Tuning the maximum zone-centre phonon frequency without LO shift of Li2TaNbO6 (Amm2) by pressure

The aim was to find the pressure at which Li2TaNbO6 (Amm2) attained a maximum zone-centre phonon frequency without LO shift of 908.60 cm⁻¹ within 6.00 cm⁻¹. Calculations were performed with PBEsol in VASP. Only the settings 0, 5, 10 and 20 GPa were available for the calculations.

The starting point was 0 GPa, with a result of 878.60 cm⁻¹.

An extreme setting was used first, and its result was too low. This left settings on one side only. Of these, 5 GPa was calculated next, with a result of 912.20 cm⁻¹.

The result was accordingly accepted as matching the target of 908.60 cm⁻¹, and the search was stopped.